Which of 11 films with (11-20) faces that contain phosphorus reaches an ionisation energy of 5.31 eV? A deviation of up to 0.04 eV is accepted. The candidates are calculated one after the other, using r2SCAN in the unnamed code. Known values of the band gap from earlier calculations are listed for all candidates.

| candidate | crystal structure | film | band gap (eV) |
|---|---|---|---|
| In2PN(11-20) | P3m1 | 3.9 Å | 1.88 |
| Zn7Al7As2P5S7(11-20) | – | 13 Å, As at the surface | 2.16 |
| Al5As3P2(11-20) | R3m | 4.0 Å | 2.47 |
| AlGaPN(11-20) | R3m | 8.6 Å | 0.45 |
| AlP(11-20) | wurtzite | 5.8 Å | 1.66 |
| In3P2N(11-20) | P3m1 | 5.9 Å | 0.77 |
| Al5SbAs3P(11-20) | R3m | 8.1 Å | 1.25 |
| CdGeAsP(11-20) | R3m | 4.1 Å | 1.26 |
| GaIn4P5(11-20) | R3m | 6.1 Å | 0.90 |
| Ga4Sb2AsP(11-20) | – | 8 Å, P at the surface | 1.10 |
| InP(11-20) | wurtzite | 10.4 Å | 1.66 |

Guide for the search: earlier results for films with (11-20) faces that contain phosphorus. In these, the ionisation energy is mostly higher where the band gap is larger.

The first calculation is for AlP(11-20). The result is 6.00 eV.

Since the value is too high, AlGaPN(11-20) follows. Its band gap of 0.45 eV is smaller. The calculation gives 4.82 eV.

A straight line through the last two results puts the target at a band gap of about 0.95 eV. Among those left, GaIn4P5(11-20) comes nearest, at 0.90 eV. It gives 5.47 eV.

The target should lie near a band gap of 0.79 eV, by a straight line through the last two results. In3P2N(11-20) has 0.77 eV, the nearest value left. The calculation gives 5.20 eV.

Outcome: no crystal found. Range expected for the band gap: 0.77 eV to 0.90 eV. This range follows from the results so far and the search rule. No untried candidate lies within it. Closest result: 5.20 eV, obtained for In3P2N(11-20). Runs made in total: four runs.